## Matching a required longitudinal speed of sound among crystals of space group Cmc2_1

The search covers 11 crystals of space group Cmc2_1 for a longitudinal speed of sound of 4.385 km/s ± 0.200 km/s. Each candidate is calculated separately with PET-OMat-S in UPET.

Earlier calculations give the mean nearest-neighbour distance for each candidate:

| candidate | mean nearest-neighbour distance (Å) |
|---|---|
| Al3PN2 | 1.993 |
| Al3P2N | 2.081 |
| B3P2N | 1.717 |
| CsKTe3 | 3.200 |
| MoCS | 1.902 |
| Li2FeO3 | 1.855 |
| ZrTi3Si4 | 2.507 |
| Pd4Si3Ge | 2.469 |
| MgCdHgO3 | 2.082 |
| Pd3PtGe4 | 2.514 |
| Li2La2GaSi2 | 2.750 |

In earlier results for crystals of space group Cmc2_1, the mean nearest-neighbour distance and the longitudinal speed of sound mostly move in opposite directions. A candidate with a larger mean nearest-neighbour distance is therefore expected to have a lower longitudinal speed of sound.

Pd4Si3Ge is calculated first and gives 5.040 km/s. To bring the value down, Pd3PtGe4 (mean nearest-neighbour distance 2.514 Å, so larger) is tried: 4.321 km/s. The result lies within the tolerance, so the search stops at this crystal.